Calculations with PET-OMat-S in UPET 0.3.1 were used to establish the share of S replaced by Se at which Cd2TeS (P3m1) attained a density of 5.184 g/cm³, with a tolerance of 0.020 g/cm³. The grid of settings comprised 0, 33.3, 66.7 and 100 % only.

The initial setting was 33.3 %, giving 5.242 g/cm³.

Since the value was above the target and one run gave no indication of direction, a second calculation was performed at 66.7 %, yielding 5.333 g/cm³.

The straight line through the previous two runs crossed the target at about 12 %. At 0 %, the setting nearest to this, the value was 5.142 g/cm³.

Between 0 % and 33.3 %, two adjacent settings, the results enclosed the target of 5.184 g/cm³, but neither came within the tolerance. The closer of the two was 0 %, which gave 5.142 g/cm³. By linear interpolation, the target would be reached at about 14 %.